Which of 15 crystals of space group Pm that contain nitrogen has a band gap of 3.5 eV, within 0.1 eV? To find out, we calculate the band gap of one candidate after another with PBEsol in VASP. Earlier calculations provide the mean nearest-neighbour distance for every candidate, as summarised below.

```
candidate    mean nearest-neighbour distance (Å)
Ga6As4PN                                  2.2668
YAl2Ga4InN8                               1.9440
Rb2Se3N2O3                                1.8286
Sc4Al3GaN8                                2.0779
Hf2Si3GeN8                                1.7964
Zr2TaNbC2N2                               2.2237
Al3As3N8                                  1.8070
Ti4NbRuC3N3                               2.0924
Ga2AsN                                    2.1052
Zr2HfTiN2                                 2.1606
Al3Ga2B3N8                                1.7020
ZnAl2SiN4                                 1.8131
Y3Sc2InN6                                 2.2897
ZrSi4GeN8                                 1.7706
AlGa4In3N8                                1.9641
```

Earlier results for crystals of space group Pm that contain nitrogen show that those with a larger mean nearest-neighbour distance mostly have a smaller band gap. This guides the choice of the next candidate.

Starting with ZnAl2SiN4, we obtain a band gap of 2.4 eV. This is too low, so a crystal with a smaller mean nearest-neighbour distance is next: Al3Ga2B3N8, whose mean nearest-neighbour distance is 1.7020 Å. It gives 3.5 eV. This crystal therefore meets the requirement, which completes the search.